The goal is a change in volume per atom of 2.610 %, within 0.200 %, among 12 gold-doped crystals. We calculate candidates one by one with PBEsol in VASP.

Earlier calculations give the distance to the site's neighbours for every candidate, as the following table shows.

| candidate | crystal structure | defect | mean distance to neighbours (Å) |
|---|---|---|---|
| Zr2Cu | I4/mmm | Au-doped, cell of 27 atoms | 2.9802 |
| ScZnInO4 | R3m | Au-doped, cell of 28 atoms | 2.2151 |
| HfNi2Si2 | I4/mmm | Au-doped, cell of 25 atoms | 2.4001 |
| MgZn2 | P6_3/mmc | Au-doped, cell of 36 atoms | 3.0078 |
| Ti2Al2RhRu3 | P4/mmm | Au-doped, cell of 32 atoms | 2.8612 |
| Cu2HgSnS4 | I-42m | Au-doped, cell of 32 atoms | 2.4550 |
| Zn2Cd4Se5S | P3m1 | Au-doped, cell of 36 atoms | 2.5745 |
| MgAlInO4 | R3m | Au-doped, cell of 28 atoms | 2.1892 |
| NiPtIr2Si4 | Pm | Au-doped, cell of 32 atoms | 2.6299 |
| Li3Ag3Sn2 | Pmmm | Au-doped, cell of 32 atoms | 2.9189 |
| CoNi3Si8 | Pm-3m | Au-doped, cell of 24 atoms | 2.4919 |
| Li2CuO2 | Immm | Au-doped, cell of 25 atoms | 2.0149 |

The choice of candidates follows earlier results for gold-doped crystals, in which those with a larger distance to the site's neighbours mostly show a smaller change in volume per atom. We start with Au-doped ScZnInO4, which gives 1.952 %. Too low, so we pick Au-doped Li2CuO2, with a smaller distance to the site's neighbours of 2.0149 Å, and get 3.027 %. A straight line through the last two results puts the target at a distance to the site's neighbours of about 2.0926 Å. Of the crystals left, Au-doped MgAlInO4 comes nearest, with 2.1892 Å. It gives 2.700 %. That makes this crystal the one we want, and we stop here.